# Selection among crystals of two elements by band gap

This section describes a search among 9 crystals of two elements for one whose band gap equals 2.900 eV, within 0.060 eV. Each candidate is calculated individually with LDA in Elk 10.4.9. Prior to these calculations, all structures were relaxed with r2SCAN+D3(BJ).

The table below gives the known mean atomic mass of every candidate.

| candidate | structure | mean atomic mass (u) |
|---|---|---|
| SiSe2 | Ibam | 62 |
| PtS2 | P6_3/mmc | 86 |
| BeS | zinc blende | 21 |
| CdSe | P6_3/mmc | 96 |
| YCl | R-3m | 62 |
| PtTe | R-3m | 161 |
| ZrSe2 | P4_2/nmc | 83 |
| GaSe | R-3m | 74 |
| SnS2 | P6_3mc | 61 |

For crystals of two elements, previous results indicate that the band gap is mostly smaller where the mean atomic mass is higher. The next candidate is chosen on this basis.

1. Starting with ZrSe2, the result obtained is 0.349 eV.
2. Since the result falls short of the target, the next candidate should have a lower mean atomic mass. BeS, at 21 u, is selected and yields 2.896 eV.

This crystal meets the criterion, and no further candidates need to be examined.